**Selecting from films with (100) faces by ionisation energy**

The task is to find, among 12 films with (100) faces, the one with an ionisation energy of 7.26 eV within 0.20 eV. Calculations with r2SCAN in the unnamed code treat the candidates one by one.

Each candidate already has a calculated mean nearest-neighbour distance from earlier work, listed here:

```json
[
  {"candidate": "KLaTiO4(100)", "crystal structure": "P4/nmm", "film": "7.6 Å", "mean nearest-neighbour distance (Å)": 2.094},
  {"candidate": "HfO2(100)", "crystal structure": "Pca2_1", "film": "13.2 Å", "mean nearest-neighbour distance (Å)": 2.007},
  {"candidate": "HfTiO4(100)", "crystal structure": "–", "film": "12 Å, O at the surface", "mean nearest-neighbour distance (Å)": 1.894},
  {"candidate": "Sr2ZrTiO6(100)", "crystal structure": "I4/m", "film": "5.7 Å", "mean nearest-neighbour distance (Å)": 2.011},
  {"candidate": "Sr3SiO(100)", "crystal structure": "Pnma", "film": "3.5 Å", "mean nearest-neighbour distance (Å)": 2.575},
  {"candidate": "AlGaO3(100)", "crystal structure": "C2/m", "film": "11.9 Å", "mean nearest-neighbour distance (Å)": 1.802},
  {"candidate": "Y2ScInN4(100)", "crystal structure": "I-4m2", "film": "4.8 Å", "mean nearest-neighbour distance (Å)": 2.222},
  {"candidate": "MgZn4O5(100)", "crystal structure": "C2/m", "film": "13.0 Å", "mean nearest-neighbour distance (Å)": 2.004},
  {"candidate": "AlGa2As3(100)", "crystal structure": "Imm2", "film": "4.0 Å", "mean nearest-neighbour distance (Å)": 2.385},
  {"candidate": "Ga5Sb3As2(100)", "crystal structure": "Imm2", "film": "4.2 Å", "mean nearest-neighbour distance (Å)": 2.485},
  {"candidate": "Cu2GeSe2S(100)", "crystal structure": "Cmc2_1", "film": "5.8 Å", "mean nearest-neighbour distance (Å)": 2.281},
  {"candidate": "In2BAs3(100)", "crystal structure": "Imm2", "film": "3.9 Å", "mean nearest-neighbour distance (Å)": 2.209}
]
```

Earlier results for films with (100) faces show that those with a larger mean nearest-neighbour distance mostly have a lower ionisation energy. This guides the choice of candidates. Starting with Sr3SiO(100), the search obtains 2.51 eV. The value is too low, so AlGaO3(100), with a smaller mean nearest-neighbour distance of 1.802 Å, comes next and gives 7.43 eV. With this match, the search concludes after two runs.